At what share of S replaced by Se does MoTeS (single layer) reach a mean nearest-neighbour distance of 2.611 Å, to within 0.005 Å? I run MACE-MPA-0 calculations in MACE to answer that. The available runs cover 0, 33.3, 66.7 and 100 %, with nothing in between.

I start at 66.7 % and get 2.565 Å. The value lies below the target. To find the direction, I add a run at 33.3 %, which gives 2.535 Å. Since the last step moves away from the target, I run 100 % instead and get 2.609 Å. That is within the tolerance, and the search stops here.